**Which of the crystals that contain sulfur reaches the wanted minimum direct gap**

Which of 13 crystals that contain sulfur has a minimum direct gap of 3.645 eV, within 0.080 eV? The candidates were calculated one at a time with r2SCAN in the unnamed plane-wave code to answer this.

The candidates are listed below together with their mean atomic mass, known in advance.

| candidate | mean atomic mass (u) |
|---|---|
| Al2Ag2SeS3 (C2) | 55.6 |
| MgCd3Se2S2 (Cmm2) | 72.9 |
| Cu2HgSiTeSeS2 (Cm) | 78.3 |
| Mg2ZnCd2S5 (Imm2) | 49.9 |
| HfS2 (P4_2/nmc) | 80.9 |
| Cd2SeS (Pmn2_1) | 84.0 |
| GaAgSnS4 (I-4) | 60.6 |
| Mg5TeSe3S (Imm2) | 51.8 |
| CdS (R3m) | 72.2 |
| Li2S (Pn-3m) | 15.3 |
| AlGaCu2S4 (I-42m) | 44.0 |
| GaAuS2 (I-42d) | 82.7 |
| Cd2SeS (P4/nmm) | 84.0 |

Since earlier results for crystals that contain sulfur mostly pair a higher mean atomic mass with a smaller minimum direct gap, candidates were chosen with this in mind.

The first calculation, for Al2Ag2SeS3, gives a minimum direct gap of 2.318 eV. Since the result lies below the target, the next candidate has a lower mean atomic mass. It is Li2S, at 15.3 u, and it gives 3.633 eV. This is the crystal the search was looking for, so no further candidates were examined.